## Which of the crystals that contain phosphorus has the shear modulus we want

Here we have 12 crystals that contain phosphorus, and we want the one whose shear modulus is 28 GPa, give or take 3 GPa. The shear modulus of each candidate gets calculated with MACE-MPA-0 in MACE 0.3.16, one after the other.

The table below lists the formation energy of each candidate, known from earlier calculations.

```
candidate	structure	formation energy (eV/atom)
In6Sb2P3N	P3m1	0.004
YPbPSe	P4/mmm	-0.962
AlIn2As2P	Cm	-0.335
Al3AsPN	Cm	-0.613
Al3AsP2	P3m1	-0.580
In4As3P	Pm	-0.249
Hf5P4C	R-3m	-1.169
In4As3P	Pc	-0.244
Al5GaP3N3	Cm	-0.705
SnPTe3	P2_1/c	-0.053
GaIn3SbAs2P	Pm	-0.217
Hf4P3C	Pmmm	-1.128
```

So for crystals that contain phosphorus, earlier results say the formation energy and the shear modulus mostly move in opposite directions. A higher formation energy tends to mean a lower shear modulus, and we pick on that basis. Starting with In4As3P (Pc), we get a shear modulus of 23 GPa. This undershoots. The search turns to AlIn2As2P, whose formation energy is lower at -0.335 eV/atom. The result is 27 GPa. So this is the crystal we were looking for.